Question: which of 10 crystals of space group I-42d has an isotopically pure lattice thermal conductivity at 300 K of 3.43 W/(m K), within 0.40 W/(m K)? The isotopically pure lattice thermal conductivity at 300 K is calculated with PET-OMat-S+D3(BJ) in UPET, one candidate at a time.

Known mean atomic mass of the candidates:

| candidate | mean atomic mass (u) |
|---|---|
| CdSnAs2 | 95.2 |
| Mg2TeSe | 63.8 |
| CuInS2 | 60.6 |
| Zn2TeSe | 84.3 |
| ZnSnP2 | 61.5 |
| NaPN2 | 20.5 |
| CdPbAs2 | 117.4 |
| CuPN2 | 30.6 |
| CdSiAs2 | 72.6 |
| ZnSnSb2 | 106.9 |

For crystals of space group I-42d, earlier results indicate that the isotopically pure lattice thermal conductivity at 300 K is mostly lower when the mean atomic mass is higher. This is used to select candidates.

Starting with CdSiAs2 gives 5.84 W/(m K).

Above target, so the next choice is Zn2TeSe, with a higher mean atomic mass of 84.3 u. It yields 10.37 W/(m K).

The rule fails for Zn2TeSe, whose result is further from the target. The mean atomic mass is not all that counts. Since the result exceeds the target, the search turns to ZnSnSb2, whose mean atomic mass is higher, at 106.9 u. Its result is 9.12 W/(m K).

Too high. Moving to a higher mean atomic mass, CdPbAs2 (117.4 u) is calculated next and gives 3.60 W/(m K).

This crystal satisfies the tolerance for the target value 3.43 W/(m K), which ends the search after four runs.